Target: a Young's modulus of 92.47 GPa within 10.00 GPa, among 11 crystals that contain silicon. Each candidate was calculated individually with MACE-MPA-0 using MACE. Values of the volume per atom from earlier calculations are collected below for all candidates.

```
candidate           volume per atom (Å³)
Hf3Si3N8 (R3)                       11.6
Ti3TaSi2Ge2 (Pmmm)                  15.8
SiAsPO7 (P2_1)                      10.5
Ta2MoSi6 (C222)                     14.1
SrTaRu2Si2 (P4mm)                   19.8
ZrSiO4 (I-4m2)                      11.8
HgSiBiN (P3m1)                      23.4
ZrVMoSi6 (P2)                       14.2
CoNiIrSi6 (Imm2)                    14.0
La2CuAgSi2 (P-6m2)                  22.9
Ca2SiGeO6 (Fm-3m)                   10.0
```

For crystals that contain silicon, earlier results indicate that the Young's modulus tends to be lower when the volume per atom is larger. This was used to select the next candidate.

Starting with La2CuAgSi2, the Young's modulus comes out as 81.07 GPa. To raise the result, a candidate with a smaller volume per atom was selected: SrTaRu2Si2, with 19.8 Å³. It gives 87.65 GPa. With this result within the tolerance, the search is complete. It required two runs.